## Finding the share of Br replaced by I that gives LiBr (rock salt) a chosen transverse speed of sound

Here we search for the share of Br replaced by I that brings the transverse speed of sound of LiBr (rock salt) to 1.95 km/s, to within 0.02 km/s. Each trial is a calculation with LAK in VASP. Only 0, 25, 50 and 75 % are available as settings for the runs, and any answer must be chosen from among them.

A first run at 75 % gives us 1.85 km/s. Since the first run sat at the edge of the available settings and its value was too low, all remaining candidates lie on one side. Of these, 50 % comes next, and it gives 1.96 km/s. The result lies within the tolerance, which means the search is finished. Reaching 1.95 km/s took two runs. For a more precise answer, interpolation between the runs puts exactly 1.95 km/s at about 52.3 %.